Searching crystals that contain oxygen for a wanted density

This search goes through 11 crystals that contain oxygen to find a density of 5.551 g/cm³, within 0.090 g/cm³. We calculate the density with PBEsol in VASP 6.6.1 for one crystal at a time.

The following table shows the mean atomic mass, known in advance for every candidate.

```
candidate           mean atomic mass (u)
GaAgO2 (P6_3/mmc)                   52.4
LaAlO3 (P2_1/m)                     42.8
LiFe2AgO6 (R32)                     32.2
Ag2HgSiTe2SeO (Cm)                  99.3
Ti2WSiO8 (Pm)                       36.3
ZnCdO2 (Pmc2_1)                     52.4
In6O (R-3m)                        100.7
Sr2RuSnO6 (P4/mmm)                  49.1
LaScPbO4 (I4mm)                     65.0
MoSiO4 (Cmmm)                       31.3
MgFe2O4 (spinel)                    28.6
```

Earlier results for crystals that contain oxygen show that those with a higher mean atomic mass mostly have a higher density, and this guides the choice of the next candidate.

For GaAgO2, the first candidate, the calculated density is 7.293 g/cm³.

A lower mean atomic mass should bring the value down, so we try MgFe2O4 (28.6 u) and find 4.500 g/cm³.

The last two points, on a straight line, place the target near a mean atomic mass of 37.6 u. We choose Ti2WSiO8, whose mean atomic mass of 36.3 u comes closest, and obtain 6.076 g/cm³.

A linear estimate from the last two results points to a mean atomic mass near 33.7 u. The closest remaining candidate is LiFe2AgO6 (32.2 u), which yields 5.736 g/cm³.

Too high, so we pick a crystal with a lower mean atomic mass, namely MoSiO4 at 31.3 u. It yields 5.597 g/cm³.

So the search ends here, with the crystal it looks for.